Which of these 8 films with (10-10) faces reaches a surface energy of 4.1 J/m², within 0.1 J/m²? Candidates are calculated singly with PBEsol in GPAW.

Start from mean nearest-neighbour distance, known for each candidate from earlier calculations.

```
candidate,crystal structure,film,mean nearest-neighbour distance (Å)
MnZnSe2(10-10),P-3m1,13.0 Å,2.61
ZnAl2(10-10),CdI2 type,12.1 Å,2.70
ZrHfC2(10-10),R-3m,5.7 Å,2.14
CdTe(10-10),wurtzite,15.8 Å,2.77
Li2Mg3Au(10-10),P-3m1,12.0 Å,2.77
ZnS(10-10),wurtzite,6.6 Å,2.24
Sr(10-10),hcp,14.5 Å,4.13
HfSi(10-10),NiAs type,9.6 Å,2.65
```

Earlier results for films with (10-10) faces show that a larger mean nearest-neighbour distance mostly goes with a lower surface energy. This guides the choice.

The search begins with MnZnSe2(10-10), giving 0.5 J/m².

This is too low, so a crystal with a smaller mean nearest-neighbour distance comes next: ZrHfC2(10-10), with a mean nearest-neighbour distance of 2.14 Å. It gives 4.1 J/m².

ZrHfC2(10-10) gives 4.1 J/m², close enough to 4.1 J/m². Two runs were needed.